Among crystals that contain iron, a crystal with the wanted net spin moment per atom

Goal: find, among 10 crystals that contain iron, a crystal whose net spin moment per atom is 0.473 μB give or take 0.060 μB. Method: WC, code: SIESTA 5.4.2, one crystal per run. We did not relax the structures again here. They come from an earlier relaxation with PBEsol. Earlier calculations give the density of states near the Fermi level for each candidate, as listed below.

```
candidate,DOS within 0.2 eV of the Fermi level (states/eV per atom)
Mn2Fe2Ni3Pt (Amm2),0.9
Fe2CoGe (F-43m),0.5
Fe2CoPd2 (I4mm),0.7
Fe3Co2Pt (P4/mmm),0.7
Mn2Fe2Co (C2/m),1.3
BaLaFe2O6 (Fm-3m),0.3
Fe2CoPt (Cmcm),0.8
TiFePb2O6 (P4/mmm),0.2
FeCoNi (I4mm),1.1
Fe2NiPt (Pmmm),0.6
```

A useful guide for crystals that contain iron: in earlier results, a higher density of states near the Fermi level mostly came with a larger net spin moment per atom. We choose candidates with this in mind.

We start with FeCoNi, which gives 1.636 μB. The result is above the target. We move to a lower density of states near the Fermi level and pick Fe2NiPt (0.6 states/eV per atom), which gives 1.632 μB. Above target, so we go to TiFePb2O6, whose density of states near the Fermi level is lower at 0.2 states/eV per atom. Result: 0.339 μB. From the two latest results, a straight line gives a density of states near the Fermi level of roughly 0.2 states/eV per atom. Among those left, BaLaFe2O6 is nearest with 0.3 states/eV per atom, and its result is 0.676 μB. Closing this search with no result. The density of states near the Fermi level we need lies between 0.2 states/eV per atom and 0.3 states/eV per atom, judging from the results and from the rule we used to choose candidates. There is no candidate left untried in that range. Our best result was 0.339 μB, obtained for TiFePb2O6.